The aim of this search is to identify, among 13 crystals that contain gallium, one whose volume per atom equals 22.5 Å³ to within 0.7 Å³. Each candidate was calculated individually with CP2K 2026.2 at the PBE+D4 level.

The mean atomic mass of each candidate is already known and is listed below.

```
candidate             mean atomic mass (u)
GaCuO2 (P6_3/mmc)                     41.3
Ga2PN (P-4m2)                         46.1
GaS (rock salt)                       50.9
AlGaO3 (R3m)                          28.9
AlGa2Tl3TeSe5 (Cm)                   108.5
GaBAsN (P3m1)                         42.4
Al2Ga2AsN3 (P3m1)                     38.8
GaBiO3 (C2/m)                         65.3
Al3Ga2InP6 (Cm)                       43.4
AlGa2SbAs2 (I-4m2)                    73.0
Al3GaSb4 (P-43m)                      79.7
Ga5In2Sb5N2 (Cm)                      86.8
Ga2Au (antifluorite)                 112.1
```

Among crystals that contain gallium, a higher mean atomic mass has in earlier results mostly gone with a larger volume per atom. The selection of candidates was guided accordingly.

1. Starting with Al3Ga2InP6, the calculated volume per atom is 21.1 Å³.
2. Being below the target, this result points to a higher mean atomic mass. GaS, with 50.9 u, was therefore calculated next and gives 17.6 Å³.
3. Contrary to the expected trend, GaS moves the result away from the target, so the mean atomic mass cannot be the sole guide. As the result falls short of the target, we turned to GaBiO3, whose mean atomic mass is higher (65.3 u). The calculated value is 13.6 Å³.
4. For GaBiO3, the value departs from the target instead of approaching it. The mean atomic mass alone therefore does not account for the trend. As the result falls short of the target, we turned to AlGa2Tl3TeSe5, whose mean atomic mass is higher (108.5 u). The calculated value is 28.4 Å³.
5. Joining the last two points by a straight line suggests a mean atomic mass of roughly 91.3 u. We therefore calculated Ga5In2Sb5N2 (86.8 u), the closest of those left, obtaining 22.1 Å³.

Its value matches the target of 22.5 Å³ within the tolerance, so this is the crystal being looked for.